The goal is a formation energy of -0.2470 eV/atom, within 0.0200 eV/atom. The candidates are 10 crystals that contain germanium. We calculate them one after the other with SG4, using VASP 6.6.1.

The table below shows the volume per atom for each candidate. These values come from earlier calculations.

```
candidate,structure,volume per atom (Å³)
MgGeSb2,I-42d,30.9
MgGeBi2,I-42d,33.8
Cd2GeSnP4,Aem2,23.5
HfTaV2Ge2,P4mm,15.5
MgGeN2,I-42d,11.7
V2GeC,P6_3/mmc,11.5
TaRuGe,P-6m2,15.1
MgGeP2,I-42d,21.7
BaGe2,CdI2 type,26.7
MgGeAs2,I-42d,24.5
```

This rule holds for crystals that contain germanium in earlier results: if the volume per atom is larger, the formation energy is mostly higher too. It guides the search.

For V2GeC, the first candidate, the formation energy is -0.6109 eV/atom.

This falls short. We try MgGeP2, with a larger volume per atom of 21.7 Å³. It gives -0.2542 eV/atom.

This matches the target of -0.2470 eV/atom. The search ends here.